The electron affinity of films with (110) faces and a search for a chosen value

The question here was which of the 10 films with (110) faces reaches an electron affinity of 3.38 eV to within 0.10 eV. I used HSE03 in VASP and calculated the candidates one after the other. The crystal structures used here had already been relaxed with PBE.

The following table shows the band gap of the candidates, as known from earlier calculations.

```
candidate	crystal structure	film	band gap (eV)
TiS2(110)	Pca2_1	12.7 Å	1.24
CsRbClF(110)	P4mm	12.6 Å	5.64
GePbSe2(110)	P4/mmm	6.0 Å	1.40
BN(110)	zinc blende	5.1 Å	3.73
ZnGeP2(110)	I-42d	5.8 Å	0.74
GaSb(110)	zinc blende	17.6 Å	0.85
Li3As(110)	Fm-3m	19.5 Å	1.64
InSb(110)	zinc blende	4.7 Å	1.50
Sb4Te3Se3(110)	C2/m	14.0 Å	0.87
Rb2KScH6(110)	Fm-3m	13.0 Å	3.72
```

For films with (110) faces, earlier results suggest that the electron affinity is mostly smaller when the band gap is larger. I used this rule to pick candidates.

The search started with Rb2KScH6(110), whose electron affinity turned out to be 1.51 eV.

This was too low, so I chose a crystal with a smaller band gap next: GePbSe2(110), whose band gap is 1.40 eV. It gave 3.32 eV.

So this is the crystal I was searching for, and I stopped at this point.